The aim was to find, among 11 crystals that contain sodium, a crystal with a minimum direct gap of 6.629 eV within 0.300 eV. Calculations used G0W0@PBE in VASP 6.6.1, one candidate after another. The crystal structures had been relaxed beforehand with PBE. The mean atomic mass of each candidate is known and given in the table.

\begin{tabular}{lrr}
\hline
candidate & structure & mean atomic mass (u) \\
\hline
NaHF2 & R-3m & 15.50 \\
KNaNbSbO6 & F-43m & 37.27 \\
NaBiF4 & R-3m & 51.33 \\
NaNbO2 & P6\_3/mmc & 36.97 \\
NaNbBi2O6 & P4mm & 62.98 \\
NaZr2BiO6 & P4mm & 51.04 \\
Na4Au2SbAs & Amm2 & 85.32 \\
NaLiNb2O6 & R3 & 31.17 \\
RbNaF2 & R-3m & 36.61 \\
NaInTe2 & I4/mcm & 98.25 \\
NaBr & rock salt & 51.45 \\
\hline
\end{tabular}

Among crystals that contain sodium, a higher mean atomic mass mostly goes with a smaller minimum direct gap, according to earlier results. This trend guided the search.

1. NaBiF4 was calculated first. It gives 7.022 eV.
2. The result exceeds the target. NaBr, with its higher mean atomic mass of 51.45 u, gives 6.685 eV.

This crystal meets the target of 6.629 eV, and the search ends.